Finding the share of Hf replaced by Sn that gives ZrHf3Se8 (single layer) the wanted mean nearest-neighbour distance

We're searching for the share of Hf replaced by Sn that gives ZrHf3Se8 (single layer) a mean nearest-neighbour distance of 2.713 Å, plus or minus 0.002 Å, by running MACE-MPA-0 in MACE at several settings. Runs exist for 0, 33.3, 66.7 and 100 %. Those are the only settings we can pick from.

So first we try 33.3 %. That gives 2.704 Å.

That's under the target, and a single run doesn't show the direction. So we try 100 %, and that gives 2.736 Å.

A straight line through the last two results hits the target at roughly 52 %. The nearest setting to that is 66.7 %, which gives 2.712 Å.

With 2.712 Å at 66.7 %, the target is met, after three runs altogether.

Putting it all together, this table shows each run in the sequence we did them.

<table>
<tr><th>share replaced (%)</th><th>mean nearest-neighbour distance (Å)</th></tr>
<tr><td>33.3</td><td>2.704</td></tr>
<tr><td>100</td><td>2.736</td></tr>
<tr><td>66.7</td><td>2.712</td></tr>
</table>